**Searching crystals of space group R3m for a target minimum direct gap**

Candidates from a set of 14 crystals of space group R3m are calculated one at a time with PBE in Quantum ESPRESSO, until one shows a minimum direct gap of 2.7 eV within 0.1 eV.

For each candidate, the formation energy is known from earlier calculations and appears in the table below.

| candidate | formation energy (eV/atom) |
|---|---|
| ZrSiC2 | −0.0005 |
| ZnPb3Te3Se | −0.3238 |
| Ga3Sb2P5 | −0.1448 |
| GaBSbP | −0.0453 |
| ScAlN2 | −1.3861 |
| Mg5SeS4 | −1.3876 |
| Zr2Co2SbP | −0.8119 |
| LaCuSbCl | −0.6812 |
| CdPb6Te5Se2 | −0.3140 |
| Al3B2As3P2 | −0.1895 |
| CaZnPI | −0.9722 |
| Hf4SeS7 | −1.5409 |
| Mg5Se2S3 | −1.3498 |
| Sc4CdAs4S | −0.8520 |

The choice follows a trend from earlier results for crystals of space group R3m: those with a higher formation energy mostly show a smaller minimum direct gap.

The first candidate, LaCuSbCl, gives 1.5 eV. This is too low, so we turn to a crystal with a lower formation energy: Mg5SeS4, with −1.3876 eV/atom, gives 2.7 eV. With this result, the search finds the crystal that matches the target of 2.7 eV.